# Finding the right pressure for the basal-plane product of resistivity and mean free path of CuAu (P4/mmm)

At what pressure does the basal-plane product of resistivity and mean free path of CuAu (P4/mmm) reach 7.925 ×10⁻¹⁶ Ω m², within 0.010 ×10⁻¹⁶ Ω m²? Calculations with PBEsol in the unnamed code answer the question. The calculations could be run only at 0, 5, 10 and 20 GPa.

We start at 0 GPa. The result is 7.980 ×10⁻¹⁶ Ω m².

The first result, from an end of the range, was too high. All remaining settings lie on one side of it. The next choice is 5 GPa. That run returns 7.922 ×10⁻¹⁶ Ω m². This meets the target closely enough, and the search ends.